The task is to find, among 14 films with (001) faces that contain nickel, a crystal with a density of states near the Fermi level of 0.73 states/eV per atom within 0.05 states/eV per atom. We calculate one candidate after another with PBEsol, using the unnamed plane-wave code. Earlier calculations give the mean nearest-neighbour distance of each candidate, as listed below.

| candidate | crystal structure | film | mean nearest-neighbour distance (Å) |
|---|---|---|---|
| Ni4SiGe3(001) | – | 12 Å, Si at the surface | 2.30 |
| CoNi2O3(001) | Immm | 4.5 Å | 1.93 |
| Ni2SiGe(001) | P2_1 | 13.8 Å | 2.31 |
| FeCo4Ni4(001) | I4/mmm | 6.9 Å | 2.40 |
| FeCo2Ni2Pt(001) | – | 10 Å, Fe at the surface | 2.48 |
| CoNiRh2(001) | – | 8 Å, Ni at the surface | 2.51 |
| NiPdSiGe(001) | P2_1/m | 12.0 Å | 2.34 |
| YNi(001) | Pnma | 8.1 Å | 2.57 |
| CoNiRu(001) | P2_1/m | 12.3 Å | 2.47 |
| Ni4Pd2Pt3(001) | – | 12 Å, Pd at the surface | 2.56 |
| Ni3IrSi4(001) | – | 9 Å, Ir at the surface | 2.33 |
| Y4CrNi3(001) | – | 11 Å, Cr at the surface | 2.66 |
| NiSi(001) | P2_13 | 4.5 Å | 2.27 |
| NiPt3(001) | C2/c | 6.6 Å | 2.63 |

Earlier results show a trend for films with (001) faces that contain nickel. When their mean nearest-neighbour distance is larger, their density of states near the Fermi level is mostly higher as well, so I let this guide the choice.

We begin the search with Y4CrNi3(001). Its density of states near the Fermi level comes out as 0.93 states/eV per atom. Since the last value is too high, the next candidate is YNi(001), with a smaller mean nearest-neighbour distance of 2.57 Å. We obtain 0.73 states/eV per atom. The result falls within the tolerance, so this is the crystal the search is after.